This part records a search among 8 crystals with the rock-salt structure that contain selenium for a Young's modulus of 57.7 GPa, within 2.0 GPa. Each candidate was calculated on its own with PET-OMat-S in UPET 0.3.1.

For reference, this table shows the mean nearest-neighbour distance of each candidate from earlier calculations.

```
candidate,mean nearest-neighbour distance (Å)
GeSe,2.84
CdSe,2.87
BaSe,3.34
ZnSe,2.69
MgSe,2.75
ScSe,2.74
BeSe,2.46
YSe,2.88
```

In my earlier results for crystals with the rock-salt structure that contain selenium, those with a larger mean nearest-neighbour distance mostly have a lower Young's modulus. I used this to guide the choice, but only within crystals with the rock-salt structure that contain selenium.

The first candidate was ScSe. Its Young's modulus came out as 79.8 GPa. To bring the value down, I turned to a crystal with a larger mean nearest-neighbour distance. That was YSe, at 2.88 Å, which gave 47.5 GPa. Following a straight line through the last two results leads to a mean nearest-neighbour distance of about 2.84 Å. I ran GeSe, the nearest remaining candidate at 2.84 Å, and obtained 78.0 GPa. The value lies above the target, so I went on to CdSe, whose mean nearest-neighbour distance is larger (2.87 Å). It gave 77.6 GPa. After four runs, I stopped the search without a match. Judging from the results so far and the rule that guided the search, the wanted crystal should have a mean nearest-neighbour distance between 2.87 Å and 2.88 Å, but none of the untried candidates lies in that range. The closest result was that of YSe, at 47.5 GPa.